Calculations with PBE in VASP are used to find the biaxial strain in its plane at which the maximum zone-centre phonon frequency without LO shift of MoSeS (single layer) is 419 cm⁻¹, within 1 cm⁻¹. Only the settings 0, +0.5, +1 and +2 % are accessible to the calculations.

Starting at +1 %, the calculation returns 424 cm⁻¹.

As the result is too high and its dependence on the setting is not yet known, a second run follows at 0 %, which yields 428 cm⁻¹.

A straight line through the last two runs reaches the target at about +2.25 %. The nearest available setting, +2 %, gives 419 cm⁻¹.

With this result inside the tolerance, the search ends.